Setting strain along [0001] under uniaxial stress so that MgZnO2 (P3m1) has the wanted minimum direct gap

Question: at which strain along [0001] under uniaxial stress does the minimum direct gap of MgZnO2 (P3m1) reach 1.871 eV, within 0.005 eV? Answered with vdW-DF-C09 calculations in SIESTA. Only the settings -3, -1.5, 0, +1.5 and +3 % are open for runs.

Starting at -1.5 %, the result is 1.859 eV. The value is below the target, and the direction is not yet known. Second run at -3 % gives 1.873 eV. That lies close enough to the target of 1.871 eV, and the search stops here after two runs. Interpolated, the setting for exactly 1.871 eV is about -2.79 %.